Which pressure gives Sc2Ge2O7 (C2/m) the extinction coefficient at 193 nm I wanted

Here the goal is an extinction coefficient at 193 nm of 1.03 for Sc2Ge2O7 (C2/m), to within 0.01, by adjusting the pressure. I did the calculations with PBEsol in VASP 6.6.1. My runs are limited to 0, 3, 6, 9 and 12 GPa, with nothing in between.

My first run was at 0 GPa, which gives 1.08. With the first run placed at one end of the range of settings and its result too high, all remaining candidates lie on a single side. Among them, 3 GPa comes next, and it gives 1.06. Right direction, not far enough. Going on to 6 GPa gives 1.02. Since this is within the tolerance, I ended the search here.